**The mean nearest-neighbour distance of crystals of space group Ima2: looking for a target value**

Which of 9 crystals of space group Ima2 has a mean nearest-neighbour distance of 2.7074 Å, within 0.0400 Å? To find out, the mean nearest-neighbour distance was calculated for one candidate after another with PET-MAD-S 1.6 in UPET. The mean atomic mass of each candidate is already known and is listed in the table below.

```
candidate  mean atomic mass (u)
Al2AsP                     40.0
ZnGeN2                     41.5
GaSbP2                     63.4
GaAlP2                     39.7
ZnSiN2                     30.4
SiO2                       20.0
HgSnTeSe                  131.5
ZnSnN2                     53.0
ZrRuSi                     73.5
```

In earlier results for crystals of space group Ima2, the mean atomic mass and the mean nearest-neighbour distance mostly rise together, with a higher mean atomic mass going with a larger mean nearest-neighbour distance, and this guided the choice.

The first candidate is GaSbP2, and its mean nearest-neighbour distance comes out as 2.4328 Å. The result falls short of the target, so ZrRuSi was chosen for its higher mean atomic mass (73.5 u). It gives 2.5765 Å. The value is below the target, so the next candidate has a higher mean atomic mass. This is HgSnTeSe (131.5 u), which gives 2.8089 Å. The closest result obtained was 2.8089 Å, for HgSnTeSe. According to the trend in the results and the guiding rule, a mean atomic mass between 73.5 u and 131.5 u would be needed, but no candidate left to try had a value in that range, and so the search was brought to an end at this point.